To find the biaxial strain in the (11-20) plane at which AgBiSe2 (R-3m) has a volume per atom of 24.48 Å³ (within 0.06 Å³), I ran a series of PBEsol calculations in CP2K. Calculations can only be run at the following settings: -2.4, -1.2, 0, +1.2 and +2.4 %.

At -2.4 %, the calculation gives 23.86 Å³.

At this point the result is too low. It is known that stretching a crystal usually gives it more volume, so the search moves to 0 %. This gives 24.44 Å³.

This lies within the tolerance, so the search ends here.